# Screening films with (11-20) faces for a target surface energy

Among 15 films with (11-20) faces, one with a surface energy of 0.67 J/m² (within 0.05 J/m²) is sought. Candidates are calculated one after the other with LDA in VASP.

For each candidate, mean nearest-neighbour distance is already known from earlier calculations and is listed here:

| candidate | crystal structure | film | mean nearest-neighbour distance (Å) |
|---|---|---|---|
| Mg4Se3S(11-20) | R3m | 8.2 Å | 2.45 |
| AlGa2P3(11-20) | P3m1 | 7.7 Å | 2.32 |
| CdHgAsI(11-20) | R3m | 8.9 Å | 2.60 |
| SbAs(11-20) | R3m | 10.1 Å | 2.63 |
| ZnCu(11-20) | R-3m | 3.9 Å | 2.47 |
| InSb(11-20) | wurtzite | 11.4 Å | 2.78 |
| LiZnSb(11-20) | P6_3mc | 8.7 Å | 2.62 |
| Ga3SbAsP(11-20) | P3m1 | 6.0 Å | 2.41 |
| Ag2F(11-20) | CdI2 type | 7.2 Å | 2.38 |
| InNiCu(11-20) | P3m1 | 8.4 Å | 2.49 |
| MgHgS2(11-20) | R3m | 8.1 Å | 2.40 |
| ZnPd(11-20) | R-3m | 8.5 Å | 2.53 |
| NbW2CN2(11-20) | P-6m2 | 7.2 Å | 2.10 |
| AlIn4As2P3(11-20) | R3m | 8.2 Å | 2.48 |
| SnPbTe2(11-20) | R-3m | 4.5 Å | 2.94 |

Earlier results for films with (11-20) faces indicate that those with a larger mean nearest-neighbour distance mostly have a lower surface energy, and the choice was guided by this.

A first calculation for SnPbTe2(11-20) yields 0.33 J/m². Too low a value is obtained, so the search moves to a smaller mean nearest-neighbour distance. InSb(11-20), at 2.78 Å, gives 0.47 J/m². The linear estimate based on the last two points gives a mean nearest-neighbour distance of about 2.55 Å. Among the candidates not yet calculated, ZnPd(11-20) is closest at 2.53 Å. It gives 1.69 J/m². To bring the result down, SbAs(11-20) was tried, having a larger mean nearest-neighbour distance of 2.63 Å. It gives 0.58 J/m². A linear estimate from the last two results places the target near a mean nearest-neighbour distance of 2.62 Å. The closest remaining candidate is LiZnSb(11-20), at 2.62 Å, which gives 0.64 J/m². This crystal meets the tolerance and is the one that was looked for.